## A search among crystals that contain iron for a chosen formation energy

Which of 10 crystals that contain iron has a formation energy of -0.7375 eV/atom, within 0.0300 eV/atom? We calculate the formation energy with PBEsol in Quantum ESPRESSO 7.5, one candidate at a time.

The following table collects the mean nearest-neighbour distance of the candidates, as obtained in earlier calculations.

```
candidate	structure	mean nearest-neighbour distance (Å)
CaLa2FeO6	R-3	2.017
FeS2	Pa-3	2.194
BaSrFe4P4	Cmmm	2.387
Fe2CoNi3Pt2	Pmmm	2.549
FeNiPt2	P-6m2	2.627
YFe2Si2	I4/mmm	2.402
Fe3Co2	Fmmm	2.415
FeO	NiAs type	2.126
MnFe2Ni9	P-3m1	2.461
La4Mn3FeSi4	Pmm2	2.575
```

The choice is guided by earlier results for crystals that contain iron, in which a larger mean nearest-neighbour distance mostly goes with a higher formation energy.

1. First, BaSrFe4P4 is calculated, with a result of -0.8979 eV/atom.
2. Since the result is below the target, the next candidate should have a larger mean nearest-neighbour distance. We choose Fe3Co2 (2.415 Å), which gives 0.0270 eV/atom.
3. The value is too high. YFe2Si2, whose mean nearest-neighbour distance is smaller at 2.402 Å, comes next and gives -0.7461 eV/atom.

The result is within the tolerance, so this is the crystal we were looking for.